Target: a band gap of 0.97 eV ± 0.08 eV, sought among 14 crystals that contain cadmium. Each candidate is a separate RPBE calculation in VASP. The calculations use structures previously relaxed with a different method, PBE.

For reference, the mean atomic mass of every candidate is given below.

```
candidate                  mean atomic mass (u)
CdTe (zinc blende)                        120.0
ZnCdIN (R3m)                               79.7
Cd4Te3Se (R3m)                            113.9
CdTe (P3_121)                             120.0
CdCu2GeTe4 (I-4)                          102.8
Li2ZnCd4Au (R3m)                           90.7
Rb3KCd4Cl12 (Im-3m)                        58.5
Cd2SiO4 (I4/mmm)                           45.3
Cd2SeS (Cm)                                84.0
CrCd2FePt2 (R3m)                          120.5
KCdCl3 (cubic perovskite)                  51.6
ZnCdO2 (Cm)                                52.4
Cd4SiGeSn2O12 (R-3)                        49.0
Li2Cd4AgAu (R3m)                           96.0
```

Among crystals that contain cadmium, a higher mean atomic mass has mostly gone with a smaller band gap in earlier results. The search used this as a guide.

A first calculation for CdTe (P3_121) returns 0.15 eV. As the result falls short of the target, the next candidate has a lower mean atomic mass. Cd2SeS (84.0 u) yields 0.91 eV. The result lies within the tolerance, which makes this the crystal being looked for.